### Setting the lattice parameter a of ZnCu2GeTe4 (I-4) by pressure

The goal is the pressure at which ZnCu2GeTe4 (I-4) has a lattice parameter a of 5.8780 Å, to within 0.0080 Å. Each run uses PBEsol in GPAW. Calculations can be done for 0, 1.5, 3, 4.5 and 6 GPa and for no other setting.

We start at 0 GPa and get 5.9728 Å.

Current value: too high. Because pressure usually shortens the lattice parameters, we move to 3 GPa. Result: 5.8814 Å. The target is 5.8780 Å, and this result lies within the tolerance. We stop here.